### WS2 (P6_3/mmc): setting the band gap through the choice of biaxial strain in the (0001) plane

The question is at which biaxial strain in the (0001) plane the band gap of WS2 (P6_3/mmc) reaches 0.62 eV, within 0.02 eV. I approached it with LDA calculations in GPAW. Before these calculations, the structures were relaxed with a different method, PBE+D3(BJ). The available settings are limited to 0, +1.5, +3 and +4.5 %, so the answer has to be taken from among these.

At 0 %, the calculation gives 0.82 eV. With the first run at the end of the available range giving a value that is too high, all remaining settings lie on one side of it. Of these, +1.5 % is tried next and gives 0.81 eV. Going further in the same direction, at +3 %, the result was 0.62 eV. The search ends here, with 0.62 eV at +3 %, after three runs.